## Tuning the density of Ti5Pt5Si2Ge3 (R3m) by adjusting the biaxial strain in the (0001) plane

The question is simple: for which biaxial strain in the (0001) plane does the density of Ti5Pt5Si2Ge3 (R3m) come to 9.42 g/cm³, within a margin of 0.01 g/cm³? Calculations with SevenNet-0 in SevenNet supply the answer. The calculations can only be run at a fixed set of settings, however: -1.2, 0, +1.2 and +2.4 %.

Starting at 0 %, we obtain 9.36 g/cm³.

So far the value is too low. Since stretching a crystal usually lowers its density, the next setting to try is −1.2 %, which gives 9.42 g/cm³. That is within the tolerance, so the search stops here.